# Finding the strain along [11-20] under uniaxial stress that gives TaPbSe2 (P-6m2) a chosen volume per atom

At which strain along [11-20] under uniaxial stress does the volume per atom of TaPbSe2 (P-6m2) reach 24.38 Å³, to within 0.03 Å³? Calculations with SevenNet-l3i5 in SevenNet 0.13.0 are used to find out. A run may be requested at -3, -2, -1 and 0 %, but not at any other setting.

We begin at 0 %, which gives 24.82 Å³.
The current value is too high. It is known that stretching a crystal usually gives it more volume, so the appropriate next step is -2 %, for which the value is 24.37 Å³.
The result falls within the tolerance, so no further runs are needed. In all, two runs were made.
An interpolation between the runs puts the point of exactly 24.38 Å³ at roughly -1.96 %.